**Finding the pressure that gives HfTiS4 (P-4m2) a set density**

At which pressure does HfTiS4 (P-4m2) reach a density of 5.713 g/cm³, within 0.040 g/cm³? PET-MAD-S 1.6 calculations in UPET answer this. Only the settings 0, 4, 8, 12 and 16 GPa are available for runs.

At 0 GPa: 4.965 g/cm³. So far the value is too low, and pressure raises the density. This points to 8 GPa, giving 5.392 g/cm³. Still short of the target, so the next run goes further, to 12 GPa, and gives 5.569 g/cm³. Drawing a straight line through the last two results gives roughly 15.3 GPa. The closest setting, 16 GPa, yields 5.729 g/cm³. This lies within the tolerance. Done after four runs.